In this example we ask which of 12 crystals of three elements has a volume per atom of 9.2 Å³, within 0.7 Å³. The volume per atom is calculated for one candidate at a time, using rVV10 in the unnamed code.

Before we begin, we collect the known values of mean atomic mass for all candidates in a table.

```
candidate        mean atomic mass (u)
Si6GeC5 (P3m1)                   25.1
Ga2Se2S3 (C2/m)                  56.2
Ga2NCl (P3m1)                    47.2
Zr2TiTe6 (C2/m)                 110.7
MoTeO6 (Pm)                      39.9
MnPS3 (C2/m)                     36.4
Cu3Sn5O8 (P4mm)                  57.0
H6C8O (P2_1)                      7.9
TaWO4 (P-6m2)                    71.5
InGeTe3 (P-31m)                 114.0
B2SbN (C2/m)                     39.3
ZnPbS2 (P-6m2)                   84.2
```

It helps to know a trend seen in earlier results for crystals of three elements: a higher mean atomic mass usually comes with a larger volume per atom. We rely on this trend when picking candidates.

A first calculation is made for ZnPbS2. The result is 28.3 Å³. We are above the target, so we look for a lower mean atomic mass. The choice falls on H6C8O, with 7.9 u, which gives 9.5 Å³. This is the crystal we were looking for, and the search ends here after two runs.